The density of HfNiSi (half-Heusler) is to be brought to 9.46 g/cm³, within 0.01 g/cm³, by choosing the biaxial strain in the (001) plane. The calculations use UPET with PET-OMat-S. Calculations can be done at -2.25, -1.5, -0.75 and 0 % and at no other setting.

At 0 %, the first run gives 9.18 g/cm³. It is known that stretching a crystal usually lowers its density. With the current value too low, the search continues at -1.5 %, which yields 9.37 g/cm³. By a linear estimate from the last two runs, the target lies at about -2.21 %. The next run is at -2.25 %, the nearest available setting, and gives 9.46 g/cm³. This agrees with 9.46 g/cm³ to within the tolerance, and the search is complete.